The question addressed here is at which biaxial strain in the (001) plane the in-plane stress of MnCo2Si (Heusler) comes to 4.06 GPa, allowing a deviation of 0.50 GPa. Calculations with PBEsol, run in VASP 6.6.1, are used to answer it. Because runs are possible only at -1.6, -0.8, +0.8 and +1.6 %, any setting outside this list lies beyond what the data set can address.

A first calculation at −0.8 % returns −2.54 GPa. The result up to here was too low. Given that more stretching needs more tensile stress, the appropriate next setting was +0.8 %, and it gave 2.46 GPa. According to a linear estimate based on the last two runs, the target is reached at about +1.31 %. The nearest available setting is +1.6 %, where the result is 5.02 GPa. Between the neighbouring settings +0.8 % and +1.6 % the result passes the target of 4.06 GPa, but neither of them lands within the tolerance, and no setting satisfies the search. The nearest result belongs to +1.6 %, with 5.02 GPa. Interpolating linearly between the two gives an estimate of about +1.30 %.

All of the runs discussed so far are collected in the following table, in the order in which they were made.

| strain (%) | in-plane stress (GPa) |
|---|---|
| −0.8 | −2.54 |
| 0.8 | 2.46 |
| 1.6 | 5.02 |